To find which of 12 crystals of space group I-42m has a formation energy of -0.508 eV/atom within 0.050 eV/atom, I calculated the candidates one by one using VASP at the PBE+U level.

For each candidate, the volume per atom was already available from earlier calculations. These values are as follows.

```
candidate     volume per atom (Å³)
Gd2Mg9Zn8Os4                  20.1
Eu2Mg17Ir4                    22.1
Gd6Zn16Cu7                    17.3
EuIn2Ir4Ge4                   19.7
Fe4Hg3O6F6                    19.6
GdIn2Ru4Sn4                   21.8
GdIn2Ir4Si4                   18.2
GdRh4Ge4Sn2                   19.2
EuIn2Ir4Si4                   18.5
Fe6PtGe2O9                    13.8
Gd2In17Ru4                    24.4
NaFe3F10                      10.7
```

Among crystals of space group I-42m, a larger volume per atom has mostly gone with a higher formation energy in earlier results. This guided the choice of candidates.

A first calculation for Fe6PtGe2O9 gave -1.356 eV/atom. The value was too low. GdIn2Ir4Si4 has a larger volume per atom (18.2 Å³) and gave -0.659 eV/atom. A straight line through the last two results put the target at a volume per atom of about 19.2 Å³. Of the remaining candidates, GdRh4Ge4Sn2 came nearest (19.2 Å³) and gave -0.574 eV/atom. I estimated the required volume per atom at about 20.0 Å³ with a straight line through the last two points. Gd2Mg9Zn8Os4, at 20.1 Å³, was the closest match left and gave 0.032 eV/atom. From the last two results, a linear estimate pointed to a volume per atom of about 19.3 Å³. Among the remaining candidates, Fe4Hg3O6F6 was closest, with 19.6 Å³, and its result was -1.285 eV/atom. This is too low, so I turned to a crystal with a larger volume per atom: EuIn2Ir4Ge4, whose volume per atom is 19.7 Å³. It gave -0.475 eV/atom. With this result inside the tolerance, this crystal is the one sought, found after six runs.